**Searching crystals of space group F-43m that contain oxygen for a given mean nearest-neighbour distance**

Which of 8 crystals of space group F-43m that contain oxygen has a mean nearest-neighbour distance of 1.84 Å, within 0.02 Å? We calculate the mean nearest-neighbour distance with MACE-MPA-0+D3(BJ) in MACE, one candidate at a time.

Before any calculation, we have the mean atomic mass of every candidate, as follows.

| candidate | mean atomic mass (u) |
|---|---|
| CsClO4 | 38.7 |
| BaSrZrPbO6 | 61.9 |
| BaNaZrBiO6 | 55.7 |
| MgIn4CdO8 | 51.7 |
| Mg4TiSiO8 | 21.5 |
| Cu8Se3O | 63.4 |
| TaPbSbO6 | 67.3 |
| SnSiO4 | 35.1 |

Earlier results for crystals of space group F-43m that contain oxygen show that those with a higher mean atomic mass mostly have a larger mean nearest-neighbour distance. This guides the choice of candidates.

For BaNaZrBiO6, our first candidate, the calculation yields 2.27 Å. Since the result exceeds the target, the next candidate has a lower mean atomic mass. We take Mg4TiSiO8 (21.5 u) and find 1.84 Å. The result meets the target of 1.84 Å, so this crystal is the one sought.